**Which strain along a shortest lattice vector under uniaxial stress brings Pb2SeS (single layer) to the desired band gap**

For Pb2SeS (single layer), the aim was to find the strain along a shortest lattice vector under uniaxial stress at which the band gap reaches 1.149 eV, to within 0.020 eV. The calculations were made with PBEsol in Quantum ESPRESSO. As it stands, we can compute results at 0, +1, +2 and +4 % and at no other settings.

At +4 %, the first calculation gave 0.878 eV. +1 % was tried next, because the first run, made at the end of the range of settings, gave a value that was too low and left candidates on one side only. It gave 1.157 eV. With this result the target is met within the tolerance, after two runs. Interpolating between the runs, exactly 1.149 eV would be reached at about +1.09 %.